## Screening films that contain gallium for a target electron affinity

In this protocol the electron affinity of 13 films that contain gallium is calculated one crystal after the other with PBE in GPAW 26.7.0 until one of them reaches 4.68 eV within 0.04 eV. The structures used here were not relaxed in the present calculations but had previously been relaxed with r2SCAN. Earlier calculations provide the band gap for every candidate, and these values are collected in the table below.

| candidate | crystal structure | film | band gap (eV) |
|---|---|---|---|
| AlGa2N3(100) | Imm2 | 9.5 Å | 2.01 |
| Al4GaAs5(010) | Cm | 4.0 Å | 1.92 |
| Al2GaSb2As(010) | Imm2 | 19.1 Å | 0.53 |
| GaP(110) | zinc blende | 13.6 Å | 1.04 |
| AlGaIn2P4(010) | Cm | 6.1 Å | 0.68 |
| GaAlSb2(010) | Pmc2_1 | 22.5 Å | 0.63 |
| GaN(110) | zinc blende | 11.1 Å | 1.64 |
| AlGa3P2N2(010) | Cm | 8.8 Å | 1.41 |
| Ga3Sb2As(010) | Imm2 | 6.3 Å | 0.15 |
| Ga3Sb2P(010) | Imm2 | 12.5 Å | 0.34 |
| AlGa2SbAs2(100) | I-4m2 | 8.2 Å | 0.78 |
| AlGaInAs3(11-20) | P3m1 | 6.2 Å | 0.47 |
| AlGaBAs3(11-20) | P3m1 | 5.8 Å | 0.34 |

For films that contain gallium, earlier results indicate that a larger band gap mostly comes with a smaller electron affinity, so the next candidate is picked accordingly.

The search starts with AlGa2SbAs2(100), whose electron affinity is calculated to be 3.97 eV.

Since the result lies below the target, we turn to a crystal with a smaller band gap, namely Ga3Sb2As(010) at 0.15 eV. It gives 4.65 eV.

The crystal therefore matches the target within the tolerance and is the one the search was looking for.